# The share of Te replaced by Se required for a chosen density of states near the Fermi level in Sb2AsTe2 (C2/m)

In this exercise, the share of Te replaced by Se is varied until the density of states near the Fermi level of Sb2AsTe2 (C2/m) equals 0.28 states/eV per atom within 0.01 states/eV per atom. The values are calculated with rev-vdW-DF2 using VASP. Runs may be carried out at 0, 25, 50, 75 and 100 %, and at no other settings.

The first run, at 100 %, gives 0.12 states/eV per atom.

The first run was placed at one end of the range of settings, and its result came out too low. Only settings on one side are left to try, so the search moves to 50 %, which gives 0.25 states/eV per atom.

We have moved the right way but have not yet gone far enough. A run at 25 % gives 0.27 states/eV per atom.

This value is close enough to 0.28 states/eV per atom, and the search is complete after three runs.